Calculations with PET-OMAD-S in UPET 0.3.1 serve to locate the thickness of a film with (10-10) faces at which HfNbAlC (P-3m1) reaches a surface energy of 2.443 J/m², within 0.007 J/m². The available settings were limited to 5.5, 8.3, 11.1 and 13.9 Å.

The first run, at 13.9 Å, gives 2.575 J/m². With the first setting already at the limit of the range and its result too high, every remaining candidate lies on one side. Next in line is 11.1 Å, with a result of 2.572 J/m². Since the value moved toward the target without reaching it, the setting is pushed on to 8.3 Å. The result is 2.530 J/m². Moving in the right direction but falling short, the search continues at 5.5 Å, which gives 2.443 J/m². With 2.443 J/m² at 5.5 Å, the target is met after four runs.